My goal was a mean nearest-neighbour distance of 2.511 Å for TaNbP2 (P-6m2), within 0.001 Å, by adjusting the strain along [1-100] under uniaxial stress. I did the calculations in UPET at the PET-OMAD-S level. Runs are possible only at -3, -2, -1 and 0 %.

The first calculation was at -3 %. It came out at 2.506 Å.

The value so far was too low. Since stretching a crystal usually moves its atoms apart, I knew which side to go to, and the next run at -2 % gave 2.511 Å.

Close enough to the target, so I stopped here.